**The share of Al replaced by Ga at which AlAs (zinc blende) attains a given band gap**

For AlAs (zinc blende), the aim is a band gap of 1.5 eV, within 0.1 eV, by adjusting the share of Al replaced by Ga. Each run is calculated with PBE in VASP. Calculations are available only at 0, 25, 50, 75 and 100 %.

At 75 %, the first run yields 0.5 eV. Since the value is too low and one run leaves the direction open, the next run is at 25 %, giving 1.0 eV. The step moved toward the target without reaching it. Going further, to 0 %, gives 1.5 eV. With this value inside the tolerance, no further runs are needed.